How the mean nearest-neighbour distance of BaSrNb2O6 (P4/mmm) depends on pressure

We want the pressure at which BaSrNb2O6 (P4/mmm) has a mean nearest-neighbour distance of 2.189 Å, give or take 0.004 Å. I used SevenNet-0 in SevenNet to find it. The runs are limited to 0, 5, 10 and 20 GPa.

The first run, at 20 GPa, gives 2.152 Å. Right now the value is too low. Since pressure usually brings the atoms closer together, I moved to 10 GPa. The value there is 2.182 Å.

Still short of the target, though in the right direction. At 5 GPa the result is 2.200 Å. I ran out of settings to try. The target of 2.189 Å is bracketed by 5 GPa and 10 GPa, which sit next to each other. Neither result is close enough. The best available is 10 GPa, at 2.182 Å. Drawing a straight line between the two results, the target would fall at about 8.1 GPa.